This experiment determines, with rVV10 in the unnamed plane-wave code, the pressure at which IrOsS4 (P2/m) has a lattice parameter b within 0.001 Å of 3.525 Å. The available settings are limited to 0, 0.5, 1 and 1.5 GPa, and each run uses one of these.

Starting at 0 GPa, the calculation yields 3.532 Å. The current result is too high. It is known that pressure usually shortens the lattice parameters, so the search moves to 1 GPa, where the value is 3.520 Å. Estimate (straight line through the last two runs): about 0.58 GPa. Next run at 0.5 GPa, nearest available. Result: 3.525 Å. With this result inside the tolerance, the search is concluded.